Finding the pressure that gives NaCl (rock salt) a chosen band gap

The question here is at which pressure the band gap of NaCl (rock salt) reaches 5.9 eV, within 0.1 eV. We answer it with PBE calculations in CP2K. The available settings are limited to 0, 2, 4, 6 and 8 GPa.

Starting at 0 GPa, the result is 5.0 eV.

The value from the first run, made at one end of the range of settings, is too low. The remaining candidates all lie on one side of it. Taking 4 GPa next, we get 5.5 eV.

From a straight line through the previous two runs, the estimate is about 7.2 GPa. The next run is at 8 GPa, as near to it as we can get, giving 5.9 eV.

That is within the tolerance, so the search ends here.

The following table gathers every run described so far, listed in the order they were made.

```
pressure (GPa),band gap (eV)
0,5.0
4,5.5
8,5.9
```